We are given 10 crystals of three elements. We look for one whose band gap equals 1.83 eV to within 0.10 eV. Each candidate is calculated separately with PBE+D3(BJ)+U in VASP 6.6.1. The crystal structures were relaxed beforehand with PBEsol.

The table below gives the known mean atomic mass of every candidate.

```
candidate	structure	mean atomic mass (u)
MgZnO2	Pmc2_1	30.42
Lu2SeO2	P-3m1	92.18
EuZn2As2	P-3m1	86.51
La2TeS2	P-3m1	93.91
La2SeO2	P-3m1	77.76
Nd2SeO2	P-3m1	79.89
LaCeCl6	P-6	61.47
MgZnO2	R3m	30.42
Nd2TeS2	P-3m1	96.04
EuIn2As2	P6_3/mmc	106.29
```

Earlier results for crystals of three elements show a trend. Those with a higher mean atomic mass mostly have a smaller band gap. We use this to guide the choice.

Step 1: calculate MgZnO2 (Pmc2_1). The result is 2.63 eV. Too high. Next comes LaCeCl6, with a higher mean atomic mass of 61.47 u. It yields 3.52 eV. The result for LaCeCl6 moved away from the target. This goes against the rule of thumb. Clearly the mean atomic mass is not all that counts. We continue the search. We are above the target. We therefore move to a higher mean atomic mass. The candidate EuIn2As2 has 106.29 u and gives 0.00 eV. A straight line through the last two results puts the target at a mean atomic mass of about 82.99 u. Of the remaining crystals, Nd2SeO2 comes nearest, with 79.89 u. It gives 1.89 eV. This is within the tolerance. So this crystal is the one we were looking for.